Here we search among 13 crystals of space group Pnma for one with a band gap of 0.4 eV, within 0.1 eV. Each candidate is calculated in turn with PBEsol in VASP.

The table below gives the formation energy for each candidate, as obtained in earlier calculations.

```json
[
  {"candidate": "AuAsS", "formation energy (eV/atom)": 0.0477},
  {"candidate": "CsPbBr3", "formation energy (eV/atom)": -1.4286},
  {"candidate": "ZrGe", "formation energy (eV/atom)": -0.9020},
  {"candidate": "SrRuO3", "formation energy (eV/atom)": -1.9015},
  {"candidate": "La3NbO7", "formation energy (eV/atom)": -3.4175},
  {"candidate": "Na2S", "formation energy (eV/atom)": -1.0378},
  {"candidate": "Ni3B", "formation energy (eV/atom)": -0.3028},
  {"candidate": "ScPdSi", "formation energy (eV/atom)": -1.0395},
  {"candidate": "TlAgTe", "formation energy (eV/atom)": -0.1704},
  {"candidate": "CsPbCl3", "formation energy (eV/atom)": -1.5513},
  {"candidate": "BiBrO", "formation energy (eV/atom)": -1.1797},
  {"candidate": "BiSeCl", "formation energy (eV/atom)": -0.6680},
  {"candidate": "Ag2HIO", "formation energy (eV/atom)": -0.4181}
]
```

To choose the next candidate, we rely on a trend seen in earlier results for crystals of space group Pnma: a higher formation energy mostly comes with a smaller band gap.

1. CsPbCl3 goes first, with a band gap of 3.2 eV.
2. That is too high, so next comes a crystal with a higher formation energy: TlAgTe, whose formation energy is -0.1704 eV/atom. It gives 0.5 eV.

With this result inside the tolerance, the search has found its crystal after two runs.